KLiTe2H2 (Pm): finding the strain along [001] under uniaxial stress that gives a chosen uniaxial stress

Which strain along [001] under uniaxial stress puts the uniaxial stress of KLiTe2H2 (Pm) at 0.19 GPa, within 0.02 GPa? Calculations with PBE in VASP settle it. Runs are only available at -1.6, -0.8, +0.8 and +1.6 %.

I started at +0.8 % and got 0.12 GPa.

Since more stretching needs more tensile stress and the value so far is too low, +1.6 % is the next setting to try. It gives 0.23 GPa.

The target of 0.19 GPa lies between the results for +0.8 % and +1.6 %, which are adjacent settings, yet neither is within the tolerance. +1.6 % comes closest at 0.23 GPa. Linear interpolation puts the crossing near +1.31 %.